Calculations with PBE+D3(BJ) in GPAW are used to determine the thickness of a film with (10-10) faces at which the ionisation energy of BP (wurtzite) equals 5.004 eV, within a tolerance of 0.030 eV. Structural relaxation was carried out beforehand, with PBEsol. The setup permits calculations at 5.5, 8.3, 11 and 13.8 Å, and no other values can be chosen.

The first run, at 13.8 Å, gives 4.929 eV. An extreme setting was tried first. Its result falls short of the target, which leaves settings on one side only. Next: 11 Å, with 4.995 eV. This agrees with the target of 5.004 eV within the tolerance, which concludes the search after two runs.